Target: a minimum direct gap of 0.748 eV, within 0.060 eV. Candidates: 12 crystals of space group R3m that contain sulfur. Method: PBE+D3(BJ) in GPAW, one calculation at a time. Below is the formation energy for each candidate, taken from earlier calculations.

```
candidate  formation energy (eV/atom)
GaInS2                        -0.6453
SbAsTe2S                      -0.1496
YBiSe2S                       -1.2329
WS2                           -0.9642
WMo3Se4S4                     -0.8276
BiSbS3                        -0.4110
Mo4Se7S                       -0.7245
Sc2TeSeS                      -1.6037
WSeS                          -0.7581
Zn2SeS                        -0.7598
MoS2                          -1.0193
InS                           -0.6096
```

Among crystals of space group R3m that contain sulfur, earlier results link the two properties. When the formation energy is higher, the minimum direct gap is mostly smaller. The choice follows this.

First candidate: GaInS2, giving 0.946 eV. Since the result is too high, the next candidate has a higher formation energy. This is BiSbS3, with -0.4110 eV/atom. Its result: 0.365 eV. From the last two results, a straight line gives a formation energy of about -0.5655 eV/atom. The candidate InS, at -0.6096 eV/atom, is nearest. It gives 0.752 eV. This is the crystal that was sought.